For AlCl3 (C2/m), the pressure is sought at which the effective hole mass comes to 1.39 mₑ, with a tolerance of 0.01 mₑ. Each run uses LDA as implemented in GPAW 26.7.0. Structural relaxation preceded the calculations and was carried out with PBE+D3(BJ). The available runs are restricted to the settings 0, 1, 2 and 4 GPa.

At 0 GPa, the first run yields 1.50 mₑ. Because the initial run was made at the extreme setting and its value was too high, the search could continue in one direction only. At 2 GPa the value is 1.33 mₑ. Drawing a straight line through the two most recent results gives about 1.3 GPa for the target. The run at 1 GPa, the nearest available setting, gives 1.39 mₑ. The value is within the tolerance of the target, so the search stops here, after three runs in total.